## Search over pressure for a target volume per atom in TiSiO4 (F-43m)

This record follows a search for the pressure that brings the volume per atom of TiSiO4 (F-43m) to 20.6 Å³, within 0.1 Å³. All runs used PBEsol in VASP 6.6.1. Calculations are available only at the following settings: 0, 2, 4 and 6 GPa.

Starting at 4 GPa, we obtain 20.0 Å³. We know that pressure lowers the volume per atom. With the value too low, the next run uses 2 GPa and gives 20.3 Å³. A linear estimate from the last two runs puts the target near 0.0 GPa. We use the closest available setting, 0 GPa, and get 20.6 Å³. The result lies within the tolerance, and no further runs are needed.

For reference, all of these runs are collected in the following table, in the order they were carried out.

```
pressure (GPa)  volume per atom (Å³)
4                               20.0
2                               20.3
0                               20.6
```